### Matching a target formation energy within a set of crystals that contain lanthanum

Target: a formation energy of −1.55 eV/atom, within 0.10 eV/atom, among 14 crystals that contain lanthanum. Candidates are calculated one at a time with PBE in SIESTA.

For each candidate, the volume per atom is already available from earlier calculations. Values are listed below.

| candidate | volume per atom (Å³) |
|---|---|
| BaLaSn2O6 (R32) | 15.407 |
| LaScO3 (P2_1/m) | 16.294 |
| La2CoPdSi4 (Amm2) | 19.166 |
| LaSi2 (I4_1/amd) | 21.934 |
| LaSbO4 (Cmc2_1) | 14.440 |
| KLaIrO4 (I4mm) | 14.206 |
| Li3La3Si4 (Amm2) | 23.391 |
| La2YAlO6 (P4/mmm) | 13.717 |
| Li2LaAl (Heusler) | 21.561 |
| LaNi2Si2 (I4/mmm) | 16.483 |
| LaYO3 (P2_1/m) | 15.264 |
| Li2LaSn (Heusler) | 22.012 |
| Ba2LaAg3O7 (Pmmm) | 16.476 |
| LaMoN3 (P4mm) | 13.817 |

Guide for the choice: in earlier results on crystals that contain lanthanum, those with a larger volume per atom mostly had a higher formation energy.

1. The search begins with Li3La3Si4, which gives −0.23 eV/atom.
2. A candidate with a smaller volume per atom should bring the value down. The next one is La2CoPdSi4, whose volume per atom is 19.166 Å³, and it gives −0.67 eV/atom.
3. Too high. Next is LaScO3, with the smaller volume per atom of 16.294 Å³, giving −3.55 eV/atom.
4. The value is too low. LaNi2Si2, with a larger volume per atom of 16.483 Å³, comes next and gives −0.78 eV/atom.
5. Above target. Ba2LaAg3O7, whose volume per atom is smaller at 16.476 Å³, gives −1.67 eV/atom.

The search ended without a match. The results so far and the search rule place the wanted volume per atom between 16.476 Å³ and 16.483 Å³. No untried candidate falls in that range. The closest result was for Ba2LaAg3O7, at −1.67 eV/atom.